The aim is to find the thickness of a film with (100) faces at which BaAl4 (I4/mmm) has a work function of 3.680 eV, within 0.009 eV. The work function is calculated with PBEsol in Quantum ESPRESSO 7.5. Runs are possible only at the following settings: 6.8, 9, 11.3 and 13.6 Å.

At 13.6 Å, the first calculation yields 3.504 eV. Because the starting setting lies at the edge of the range and its result is too low, the remaining settings all lie on one side. Of these, 9 Å is run next and yields 3.536 eV. The previous step went the right way but fell short. At 6.8 Å, further along, the result is 3.681 eV. With this result inside the tolerance of the target, the search is complete.